The question is at which pressure the band gap of Zn3SeS2 (P3m1) comes to 2.550 eV, within 0.020 eV. It was answered by calculations with G0W0@PBE using ABINIT. The crystal structures had previously been relaxed with PBEsol. Calculations can be performed only at the following settings: 0, 1.5, 3 and 6 GPa.

Initially, a value of 2.416 eV was obtained at 0 GPa.

With the first run placed at the end of the range and its value found to be too low, the settings on one side were excluded. The calculation at 1.5 GPa followed and gave 2.507 eV.

The last step went in the right direction but not far enough, so the next run was made further on, at 3 GPa. It gave 2.589 eV.

Between 1.5 GPa and 3 GPa, two neighbouring settings, the target of 2.550 eV is passed, but neither result lies within the tolerance. The nearer one belongs to 3 GPa and amounts to 2.589 eV. On a straight line between the two, the target would be reached at about 2.3 GPa.

The runs described above are listed in the following table in the order in which they were performed.

```
pressure (GPa)  band gap (eV)
0                       2.416
1.5                     2.507
3                       2.589
```